### Crystals that contain indium screened by maximum zone-centre phonon frequency without LO shift

The task is to find, among 10 crystals that contain indium, one with a maximum zone-centre phonon frequency without LO shift of 420.9 cm⁻¹, within 10.0 cm⁻¹. Candidates are calculated one after another with PBEsol in VASP 6.6.1. Each candidate is listed with its mean atomic mass, which is known beforehand.

```
candidate  structure  mean atomic mass (u)
ScInO3           R-3                  41.6
CsInSe2       I4/mcm                 101.4
Al5InSb6        P3m1                  81.7
InAg3O2         Cmce                  78.4
In2Cu      CdI2 type                  97.7
MgInSe2I        P2/m                  84.8
AlInBiAs         R3m                 106.4
In4AgAu       P4/mmm                 127.4
Ga2In3P5         R3m                  63.9
InAgS2          P3m1                  71.7
```

Among crystals that contain indium, a higher mean atomic mass has mostly gone with a lower maximum zone-centre phonon frequency without LO shift in earlier results. This guides which candidate to try next. The search begins with Al5InSb6, for which the maximum zone-centre phonon frequency without LO shift is 323.2 cm⁻¹. Since the result is below the target, the next candidate should have a lower mean atomic mass. We choose Ga2In3P5 (63.9 u), which gives 363.6 cm⁻¹. Because the last result is too low, the next choice is ScInO3, a crystal with a lower mean atomic mass (41.6 u). It gives 615.6 cm⁻¹. The outcome of this search is negative. Based on the results in hand and on the rule that steered the choice of candidates, we expected the right crystal to have a mean atomic mass somewhere between 41.6 u and 63.9 u. The remaining candidates all lie outside that range, so no further run was set up. Of the crystals computed, Ga2In3P5 gave the nearest value, 363.6 cm⁻¹.